**SiGe3C2 (P3m1): lattice parameter a as controlled by pressure**

The question addressed here is what pressure gives SiGe3C2 (P3m1) a lattice parameter a of 3.1051 Å, to within 0.0010 Å. Each step is a calculation with rVV10, carried out in the unnamed code. The available settings are limited to 0, 0.5, 1 and 2 GPa.

Run 1 is at 2 GPa and gives 3.0826 Å. The value so far is too low. Since pressure usually shortens the lattice parameters, the next run used 0.5 GPa, which gave 3.0991 Å.

On a straight-line estimate the target falls at about −0.05 GPa, so the next run is at the nearest setting, 0 GPa. It gives 3.1046 Å. This is within the tolerance of the target, so the search ends here.